To find a crystal with a transverse speed of sound of 2.2 km/s within 0.1 km/s among 14 crystals that contain arsenic, candidates are calculated one after another with PBE in the unnamed plane-wave code.

The table below lists the volume per atom of every candidate, taken from earlier calculations.

| candidate | volume per atom (Å³) |
|---|---|
| Ge3As4 (P-43m) | 24.049 |
| K2NaAlAsP (Ima2) | 26.907 |
| Li2TaAsO6 (R-3) | 9.863 |
| In3Sb2As (I-4m2) | 34.138 |
| InAs (rock salt) | 23.735 |
| Sn2AsP (P4/mmm) | 23.219 |
| Ga6SbAs2P3 (C2) | 23.160 |
| GaInAs2 (Amm2) | 26.552 |
| Al2Ga3As4P (R3m) | 23.047 |
| TaAs (I4_1md) | 17.588 |
| Sn4AsP3 (Pm-3m) | 22.553 |
| RuAs2 (Pnnm) | 17.161 |
| Al6Sb3As2P (Cm) | 26.222 |
| GaIn2SbAs2 (P3m1) | 29.815 |

Among crystals that contain arsenic, a larger volume per atom mostly goes with a lower transverse speed of sound, according to earlier results. The search uses this trend to pick the next candidate. For In3Sb2As, the first candidate, the result is 2.0 km/s. This is too low, so a crystal with a smaller volume per atom is next: GaIn2SbAs2, with 29.815 Å³. It gives 2.2 km/s. This is the crystal that matches 2.2 km/s, found after two runs.